### A search over the pressure for a chosen lattice parameter a of MgGeO3 (R-3)

Using PBEsol in VASP, we seek the pressure for which the lattice parameter a of MgGeO3 (R-3) comes to 4.9321 Å, allowing a tolerance of 0.0040 Å. Because the runs could be performed only at 0, 4, 8 and 12 GPa, the search for the wanted value is restricted to these settings.

At 8 GPa, the initial run gives 4.9046 Å.

The value so far was too low. Because pressure usually shortens the lattice parameters, the next run used 0 GPa, which gave 4.9617 Å.

Drawing a straight line through the last two results places the target near 4.1 GPa. The run at 4 GPa, the nearest possible setting, gives 4.9317 Å.

This meets the target of 4.9321 Å within the tolerance, and the search stops.